Calculations with PET-MAD-S 1.6+D3(BJ) in UPET 0.3.1 are used to determine the pressure at which AlH3 (R-3c) has a lattice parameter a of 4.2960 Å, within 0.0100 Å. Because the runs were restricted to 0, 1.5, 3 and 4.5 GPa, intermediate settings are not considered here.

The search begins at 0 GPa, where the result is 4.3993 Å.

It is known that pressure usually shortens the lattice parameters. With the current value too high, the search therefore continues at 1.5 GPa, where the result is 4.3000 Å.

This lies within the tolerance, and the search ends.